Among 11 films with (010) faces, the aim is to find a crystal with an ionisation energy of 7.889 eV, within 0.100 eV. The calculations use HSE06 in VASP and treat one candidate at a time. The crystal structures had been relaxed with PBE before these calculations.

The following table lists the band gap of each candidate, taken from earlier calculations.

```
candidate         crystal structure                    film  band gap (eV)
GaIn2Sb2As(010)                Imm2                  13.5 Å           0.54
La2YSc2InN6(010)                  –  7 Å, La at the surface           1.08
AlIn4As5(010)                    Cm                   4.3 Å           2.30
MgSiN2(010)                  Pna2_1                   9.7 Å           4.14
ScGaN2(010)                    Pmmn                   9.0 Å           2.84
NbVO5(010)                       Cm                   9.3 Å           3.14
Si5Ge(010)                     Imm2        11.7 Å, H-capped           1.62
Ge2SnTe3(010)                    Cm                   4.3 Å           1.06
Ga3SbP2(010)                   Imm2                  18.2 Å           1.16
TiSiO4(010)                    Cmmm                  15.9 Å           2.41
In3AsP2(010)                   Imm2                  19.2 Å           1.26
```

Among films with (010) faces, a larger band gap has mostly gone with a higher ionisation energy in earlier results, and the search uses this as a guide.

The search starts with AlIn4As5(010), which gives an ionisation energy of 5.617 eV.

This is too low, so a crystal with a larger band gap is next: NbVO5(010), whose band gap is 3.14 eV. It gives 7.856 eV.

With this, the search has found the crystal it was looking for after two runs.